Using PET-OMAD-S in UPET, the density of BaF2 (fluorite) is calculated at several values of the share of F replaced by Cl until it comes to 4.4 g/cm³, within 0.1 g/cm³. The available settings are 0, 25, 62.5, 75 and 100 %. Runs at other values are not possible.

Run 1 is at 0 %. It gives 5.0 g/cm³.

First run: extreme setting, value too high. Only the settings on one side remain, so 25 % comes next. Result: 4.3 g/cm³.

Since this lies within the tolerance, the setting is accepted and the search ends.

Between the runs, an interpolation puts the exact value of 4.4 g/cm³ at about 21.4 %.